For MgZn4O5 (Cm), the share of Zn replaced by Cd is sought at which the effective electron mass equals 0.17 mₑ, with a tolerance of 0.01 mₑ. The values are obtained from calculations with PBE+D3(BJ) in CP2K. Prior to these calculations, the structures were relaxed with PBEsol. The set of permitted settings comprises 0, 25, 50 and 75 % and nothing beyond these.

At 50 %, the first run produces a value of 0.13 mₑ.
The result lies below the target. Since one run alone does not show which way to go, a further calculation follows at 0 %. It yields 0.19 mₑ.
Drawing a straight line through the two most recent runs gives an estimate of about 17 %. Of the available settings, 25 % lies nearest, and the run there gives 0.16 mₑ.
The target of 0.17 mₑ is met at 25 %, where the result is 0.16 mₑ. In all, three runs were made.

For reference, the runs are tabulated below in the order of their execution.

| share replaced (%) | electron mass (mₑ) |
|---|---|
| 50 | 0.13 |
| 0 | 0.19 |
| 25 | 0.16 |